Calculations with PBEsol in VASP, one candidate at a time, should find which of 11 crystals that contain zirconium has a band gap of 3.16 eV within 0.10 eV. The table below lists the mean nearest-neighbour distance of every candidate, taken from earlier calculations.

```
candidate   structure  mean nearest-neighbour distance (Å)
ZrHf5N6        P4/mmm                                2.243
ZrTi2Pb3O9       P4mm                                2.044
Ce3ZrO8          C2/c                                2.199
Zr3N4            R-3m                                2.142
ZrHfCo4Ge4       Cmmm                                2.405
Zr2HfSnO8       I-42m                                2.040
ZrAl2          P6/mmm                                2.691
Zr6ZnPd          Pm-3                                2.781
ZrTiSeS3         Amm2                                2.447
KScZr2O6       P4/mmm                                2.178
Li2MgZrO4       I-4m2                                2.092
```

The choice follows a trend from earlier results for crystals that contain zirconium: those with a larger mean nearest-neighbour distance mostly have a smaller band gap. We begin with ZrHfCo4Ge4 and obtain 0.00 eV. Too low, so we pick a crystal with a smaller mean nearest-neighbour distance, namely Zr2HfSnO8 at 2.040 Å. It yields 3.65 eV. A linear estimate gives a mean nearest-neighbour distance of about 2.089 Å. Li2MgZrO4 comes nearest among the remaining candidates, with 2.092 Å, and its result is 3.10 eV. With this result, the search has found the crystal it needs.